At which biaxial strain in the (001) plane does Zr3HfO8 (P-4m2) have an effective electron mass of 0.75 mₑ, to within 0.01 mₑ? Calculations with PBEsol in GPAW are used to answer this. We can run the calculations at -3, -1.5, 0, +1.5 and +3 %, and at no other settings.

The search begins at -3 %, which gives 0.89 mₑ. Starting from an end setting gave a result that is too high. The search therefore proceeds in the one direction left open, to -1.5 %, where the result is 0.85 mₑ.

That step went the right way but not far enough, so the next run is at 0 %. It gives 0.81 mₑ. Next comes +3 %, further along the same direction, because the last step was too small. The result is 0.76 mₑ. With this result inside the tolerance, no further runs are needed.